This section traces a search for the share of Cl replaced by H at which the Poisson's ratio of LiCl (rock salt) equals 0.118, within 0.020, based on PBE calculations performed in Quantum ESPRESSO 7.5. No settings other than 0, 25, 75 and 100 % were considered in the runs.

We begin at 100 %, where the calculation yields 0.078.

With the extreme setting already giving too low a value, the search can only proceed in one direction. The next run therefore uses 75 %, and the value it gives is 0.166.

No available setting meets the target of 0.118 within the tolerance. The results for the neighbouring settings 75 % and 100 % bracket it, but both miss. Of the two, 100 % comes closest, giving 0.078, and linear interpolation places the target at roughly 89 %.